# Screening crystals of three elements for a chosen maximum zone-centre phonon frequency without LO shift

The search covers 11 crystals of three elements, looking for a maximum zone-centre phonon frequency without LO shift of 394 cm⁻¹ within 10 cm⁻¹, and each candidate is calculated individually with PET-OMat-S in UPET. For all candidates the mean atomic mass is known in advance, as shown in the following table.

| candidate | structure | mean atomic mass (u) |
|---|---|---|
| TaAl2Ni | I4/mmm | 73.4 |
| Nb4AsP3 | Pmm2 | 67.4 |
| PrNi2Si3 | P6/mmm | 57.1 |
| Al5Bi2Sb3 | R3m | 91.8 |
| Ba2CaSi6 | P-3m1 | 53.7 |
| K3Cd2Cl7 | I4/mmm | 49.2 |
| Y2GeS4 | I-4m2 | 54.1 |
| TaVIr2 | P4/mmm | 154.1 |
| RbTl6Au4 | P-6m2 | 190.9 |
| Sc5Ga2N7 | R-3m | 33.0 |
| MgFe2B2 | I4/mmm | 31.5 |

For crystals of three elements, earlier results show that the maximum zone-centre phonon frequency without LO shift is mostly lower where the mean atomic mass is higher, so the search follows that trend.

The first candidate is MgFe2B2, and its maximum zone-centre phonon frequency without LO shift comes out at 586 cm⁻¹. Being too high, this calls for a candidate with a mean atomic mass that is higher. TaAl2Ni, at 73.4 u, gives 314 cm⁻¹. Drawing a straight line through the two most recent results suggests a mean atomic mass near 61.1 u, so the next candidate is PrNi2Si3, with 57.1 u, which yields 390 cm⁻¹. This crystal fits the requirement, so no further candidates need to be checked.